I looked for the thickness of a film with (001) faces at which the minimum direct gap of NaCl (rock salt) hits 5.43 eV (tolerance 0.01 eV), using vdW-DF-cx in SIESTA. Runs are only available at 5.6, 8.4, 11.2 and 14 Å.

First run at 11.2 Å, result 5.30 eV. That falls short, and the direction isn't clear from one run. At 14 Å I get 5.28 eV. Wrong direction, so next is 8.4 Å on the other side: 5.32 eV. Correct direction, too small a step. Next run at 5.6 Å: 5.43 eV. That is close enough, so the search stops after four runs.